## Search among crystals that contain silver for a specified elastic constant C44

Target: an elastic constant C44 of 72.45 GPa, within 2.00 GPa, among 14 crystals that contain silver. Each candidate is calculated in turn with HSE06 in the unnamed code. Below are the candidates with their formation energy, obtained in earlier calculations.

\begin{tabular}{lr}
\hline
candidate & formation energy (eV/atom) \\
\hline
AgAsN2 (I-42d) & 0.57 \\
SrCuAgGe2 (I-4m2) & -0.33 \\
TiAlAg2 (P4/mmm) & -0.04 \\
ScAgS2 (P3m1) & -1.43 \\
Ca2GaAgSe4 (I-42m) & -1.23 \\
AlGaAg2O4 (R-3m) & -1.65 \\
Ga2CuAgSe4 (I-4) & -0.60 \\
Mg2GaAgSe4 (I-42m) & -1.00 \\
Ba2AgSbO6 (I4/m) & -1.67 \\
NaCdAgSiS4 (I-4) & -0.78 \\
CdCuAgSiS4 (I-4) & -0.61 \\
LiCdAgSiS4 (I-4) & -0.84 \\
CuAg (WC type) & 0.11 \\
La2CuAg (P4/mmm) & -0.21 \\
\hline
\end{tabular}

Within crystals that contain silver, the formation energy and the elastic constant C44 have tended to rise together: those with a higher formation energy mostly have a higher elastic constant C44. This informs the choice.

A first calculation for Ga2CuAgSe4 returns 33.14 GPa.

Since the result falls short, AgAsN2 is chosen for its higher formation energy of 0.57 eV/atom. Result: 73.67 GPa.

The crystal meets the requirement, so no further candidates are checked. Total: two runs.